# Searching crystals of four elements for a chosen band gap

The goal here is to find, among 9 crystals of four elements, a crystal with a band gap of 0.705 eV, within 0.050 eV. Each candidate is calculated separately with PBEsol+D3 in GPAW 26.7.0. The structures used here come from an earlier relaxation with PBEsol, not with the method of the present calculations.

Here are the candidates with their mean atomic mass, which is known in advance.

| candidate | structure | mean atomic mass (u) |
|---|---|---|
| AlIn2Sb2N | I-4m2 | 86 |
| Ge4Sn5PbC2 | C2 | 93 |
| LiCu4Bi2P | P4/mmm | 89 |
| Al2InAsP2 | P3m1 | 51 |
| Zn2CdHgSe4 | Pm | 95 |
| Lu6ZnInC2 | P4/mmm | 125 |
| Zn3PbSe2S2 | Cmm2 | 78 |
| ZnHgPbTe3 | Imm2 | 143 |
| MgGa4CdO8 | F-43m | 39 |

In earlier results for crystals of four elements, the mean atomic mass and the band gap mostly move in opposite directions, so a higher mean atomic mass points to a smaller band gap. This guides the choice. First, we calculate ZnHgPbTe3. The result is 0.468 eV. The value falls short of the target, so we go to a lower mean atomic mass. For Zn2CdHgSe4 (mean atomic mass 95 u), the result is 0.202 eV. For Zn2CdHgSe4, the value moved away from the target, contrary to the rule of thumb. This shows that the mean atomic mass does not decide everything, and we continue. Since the result is below the target, we look for a lower mean atomic mass. Zn3PbSe2S2, at 78 u, gives 0.678 eV. The search ends here, as this crystal matches what we were looking for.